Goal for LiH (rock salt): find the share of H replaced by I that gives a lattice parameter a of 4.03 Å, to within 0.10 Å. Runs are done in Quantum ESPRESSO at the PBEsol level. The available settings are 0, 25, 75 and 100 %, and no others can be run.

Beginning with 25 %, the value comes out at 4.99 Å.

Too high so far, and one run does not show which way to go. A second run at 0 % gives 3.98 Å. That is within the tolerance of the target, so the search stops here.